Shear strain between [010] and [100] as a handle on the minimum direct gap of Sc2TaNbO8 (P2)

Using r2SCAN in VASP 6.6.1, we vary the shear strain between [010] and [100] for Sc2TaNbO8 (P2) until its minimum direct gap comes to 4.162 eV, within 0.004 eV. Only the settings 0, +2.25, +4.5 and +6.75 % are available for runs.

At 0 %, the first result is 4.154 eV. Since the first run already used a setting at the edge of the range and gave too low a value, only one direction is left. The run with +4.5 % gives 4.198 eV.

The target lies between the results at 0 % and +4.5 %, so we try +2.25 %, which lies between them. It gives 4.165 eV. At +2.25 %, the result of 4.165 eV meets the target of 4.162 eV, after three runs. By interpolation, the setting for exactly 4.162 eV is about +1.64 %.